The question here is which of 12 crystals that contain silicon has a density of 3.5 g/cm³ to within 0.1 g/cm³. We calculate the density candidate by candidate with rev-vdW-DF2, using VASP.

The mean atomic mass of each candidate is already available, as the following table shows.

```
candidate	structure	mean atomic mass (u)
TaSi7Ge4C4	P3m1	44.76
Si3Ge2PbC2	P3m1	57.59
CuSiO3	Pmma	27.93
Si4Ge2PbC3	Imm2	50.08
SiTe2	CdI2 type	94.43
SiSn	Pmma	73.40
SiGe2Pb	Pmm2	95.14
HgSiPN	P-6m2	68.41
Si4GeC3	P6_3mc	27.63
TaW3Si5	Cm	96.99
TaSi4SnC4	R3m	46.00
Si5O6	P2_1/c	21.49
```

Earlier results for crystals that contain silicon show that those with a higher mean atomic mass mostly have a higher density, and we use this to guide the choice among them.

We begin with HgSiPN, whose density comes out at 5.8 g/cm³.

Since the value is too high, the next candidate should have a lower mean atomic mass. We chose TaSi4SnC4, with 46.00 u, and found 6.0 g/cm³.

TaSi4SnC4 does not follow the rule of thumb: its result lies further from the target, so the mean atomic mass is not the whole story. The search continues. Being above the target, this calls for a candidate with a lower mean atomic mass. Si5O6, at 21.49 u, gives 3.5 g/cm³.

This is within the tolerance of the target value, so this crystal is the one we were looking for, found after three runs.